## Choice of share of Ga replaced by Al to reach a specified volume per atom for Ga4BiSb3 (Pmm2)

Using VASP 6.6.1 with PBEsol, a series of runs is made to locate the share of Ga replaced by Al at which the volume per atom of Ga4BiSb3 (Pmm2) matches 29.398 Å³ to within 0.030 Å³. The set of permitted settings is limited to 0, 25, 50, 75 and 100 %, and any run must use one of these.

Run one is made at 25 % and gives 29.487 Å³. This is above the target, and a single run does not show which way to move, so a second run is made at 75 %. It gives 29.763 Å³. On a linear estimate from the two most recent runs, the target lies near 9 %. A run at 0 %, the nearest available setting, gives 29.333 Å³. The search ends without a match. Settings 0 % and 25 % are neighbours, and their results bracket the target of 29.398 Å³, yet both fall outside the tolerance. Of the two, 0 % comes closest, with 29.333 Å³, and linear interpolation puts the target at roughly 11 %.

The runs described above are listed in the table below in the order in which they were carried out.

```
share replaced (%)  volume per atom (Å³)
25                                29.487
75                                29.763
0                                 29.333
```